The target is a formation energy of -0.34 eV/atom, within 0.08 eV/atom. The candidates are 12 crystals of space group P6_3/mmc. Each run uses WC in GPAW on one candidate.

The volume per atom of each candidate is known from earlier calculations. The table lists these values.

```
candidate  volume per atom (Å³)
ScGaO3                     11.2
HfW3C2                     13.2
BaLiPdH3                   14.2
YCrGe3                     17.5
GaInO3                     11.8
AlSn                       28.2
PbTe                       41.3
ScN                        13.1
LaCrGe3                    18.5
AlP                        19.5
BaNaPdH3                   15.7
AuSn                       27.0
```

For crystals of space group P6_3/mmc, earlier results link volume per atom and formation energy. A higher value of one mostly comes with a higher value of the other. The choice of candidates follows this. BaNaPdH3 is calculated first. It gives -0.45 eV/atom. Too low a value calls for a larger volume per atom. The next candidate is YCrGe3, at 17.5 Å³. The result is -0.42 eV/atom. The result matches the target of -0.34 eV/atom within the tolerance. The search ends with this crystal.